Question: which of the 13 crystals of four elements reaches a band gap of 2.01 eV, within 0.20 eV? It is answered by calculating one candidate at a time with HSEsol in VASP 6.6.1. All structures come from an earlier relaxation with r2SCAN, a different method.

Known in advance is the mean atomic mass of every candidate:

```
candidate    structure  mean atomic mass (u)
Cs2SnBr5Cl        I4mm                  91.1
Al2InAs2P         P3m1                  58.3
CsLaSi2O6       P4/mmm                  42.4
La2ScAlO6        Fm-3m                  44.6
KYTi2O6           Amm2                  32.0
LaYIn2O6        P4/mmm                  55.3
ZrHf2VO8          Cmmm                  52.3
TiSi2GeO8         P3m1                  25.4
ZnCd2Hg3Te6         P1                 138.1
W2SiGeO8          C2/m                  49.7
CoCu2SiS4        I-42m                  42.8
AlCdSbS            R3m                  73.3
MgZn2CdO4         Amm2                  41.4
```

To choose the next candidate, use the trend seen earlier for crystals of four elements: those with a higher mean atomic mass mostly have a smaller band gap. First comes TiSi2GeO8. Its band gap is 6.14 eV. Since the value is too high, the search moves to a higher mean atomic mass. The choice is AlCdSbS (73.3 u), which gives 0.89 eV. A straight line through the last two results puts the target at a mean atomic mass of about 63.1 u. Of the crystals left, Al2InAs2P comes nearest (58.3 u) and gives 2.06 eV. Match found. The search is complete after three runs.